Among 9 crystals that contain yttrium, the one with an elastic constant C33 of 134 GPa, within 10 GPa, was sought. The elastic constant C33 was calculated for one candidate at a time with MACE-MPA-0 in MACE. The candidates are listed below together with their volume per atom, as determined in earlier calculations.

| candidate | structure | volume per atom (Å³) |
|---|---|---|
| YIn2BN4 | I4/mmm | 12.623 |
| YMnBi2 | I4/mmm | 25.864 |
| EuYAl6Ru4 | P6/mmm | 17.545 |
| YMn2Ge2C | P4/mmm | 14.239 |
| Y2GaTlO6 | R3 | 13.571 |
| YGaO3 | R32 | 12.474 |
| YMgNO | P4/mmm | 12.730 |
| La6LuYO12 | R-3 | 17.567 |
| Lu2YAlO6 | R32 | 13.619 |

For crystals that contain yttrium, earlier results indicate that the elastic constant C33 is mostly lower where the volume per atom is larger. This was taken into account when the candidates were chosen.

1. The search was begun with Y2GaTlO6, for which 169 GPa was obtained.
2. The target having been exceeded, YMn2Ge2C was chosen for its larger volume per atom of 14.239 Å³. Its calculation gave 221 GPa.
3. Against the rule of thumb, YMn2Ge2C led away from the target. The volume per atom is thus not the sole factor, and further candidates were considered. A crystal with a larger volume per atom was needed after this high value, and EuYAl6Ru4, at 17.545 Å³, was calculated, giving 188 GPa.
4. As the value exceeded the target, La6LuYO12, whose volume per atom is larger at 17.567 Å³, was calculated next and gave 133 GPa.

This crystal is thus the one that was looked for, and no further candidates were calculated.